## Finding the strain along [111] under uniaxial stress at which CaSn3 (Cu3Au type) reaches a target transverse strain

At what strain along [111] under uniaxial stress is the transverse strain of CaSn3 (Cu3Au type) -0.45 %, to within 0.05 %? We find out with PBEsol calculations in GPAW. Runs are possible only at -2.4, -1.2, +1.2 and +2.4 %.

The first try uses -2.4 % and yields 0.61 %. Because a crystal that is stretched in one direction usually shrinks across it, a value that is too high calls for a step toward -1.2 %. That run yields 0.28 %. A straight line through the last two results puts the target at roughly +1.5 %. At +1.2 %, the nearest setting available, the value is -0.25 %. The last two runs, joined by a straight line, point to about +2.1 %. The next run, at +2.4 %, the nearest available setting, gives -0.48 %. With -0.48 % at +2.4 %, the search ends after four runs.

Here are the runs, listed in the order in which they were carried out.

```
strain (%)  transverse strain (%)
-2.4                         0.61
-1.2                         0.28
1.2                         -0.25
2.4                         -0.48
```